The task is to find the biaxial strain in the (100) plane at which Cd2SnO4 (Pbam) has a maximum zone-centre phonon frequency without LO shift of 608.41 cm⁻¹, within 0.70 cm⁻¹. The runs use r2SCAN in the unnamed code. The set of possible settings is fixed. It consists of -2.4, -1.2, 0, +1.2 and +2.4 %.

The search begins at 0 %, with a result of 611.25 cm⁻¹. Too high. A single run cannot tell which way to go. The next run is at -1.2 %: 615.18 cm⁻¹.

The last two runs define a straight line. It hits the target near +0.9 %. The run at +1.2 %, the nearest setting, gives 608.12 cm⁻¹. This lies within the tolerance. The search ends.

Below is every run from the text above, in the order of calculation.

\begin{tabular}{lr}
\hline
strain (\%) & max. phonon at Γ, no LO shift (cm⁻¹) \\
\hline
0 & 611.25 \\
-1.2 & 615.18 \\
1.2 & 608.12 \\
\hline
\end{tabular}